The following question is considered: which of 10 crystals that contain germanium has an effective electron mass of 0.31 mₑ, within 0.02 mₑ? The effective electron mass is obtained with PBE in GPAW, one candidate after another. All calculations were performed on structures that had been relaxed with PBEsol beforehand.

The band gap of each candidate is known from earlier calculations and is listed in the table below.

| candidate | band gap (eV) |
|---|---|
| Ge3N4 (I-43d) | 1.958 |
| Si2GeS6 (C2) | 1.765 |
| MgCdGeSnO6 (R3) | 1.997 |
| SiGeSn2O8 (P2/m) | 1.510 |
| Ge3PbS4 (Cm) | 0.509 |
| Si11Ge (P3m1) | 0.363 |
| GeCN2O (Cc) | 4.061 |
| CdGeP2 (I-42d) | 0.892 |
| Rb2Ge2Br3Cl3 (P-4m2) | 0.423 |
| GeSeS (I2_12_12_1) | 1.679 |

The choice is guided by a trend seen in earlier results for crystals that contain germanium: among them, a larger band gap mostly goes with a larger effective electron mass. The first candidate is Ge3N4, for which an effective electron mass of 0.22 mₑ is obtained. A crystal with a larger band gap is needed because the last value is too low. The choice falls on MgCdGeSnO6 (band gap 1.997 eV), which gives 0.23 mₑ. Since the value falls short of the target, a candidate with a larger band gap is chosen, namely GeCN2O (4.061 eV). The calculation yields 0.81 mₑ. It is expected, on the evidence of the completed runs and of the search rule, that the wanted crystal has a band gap between 1.997 eV and 4.061 eV. No untried candidate is found in this interval, so the search ends here. Of the crystals computed, MgCdGeSnO6 came closest, with 0.23 mₑ.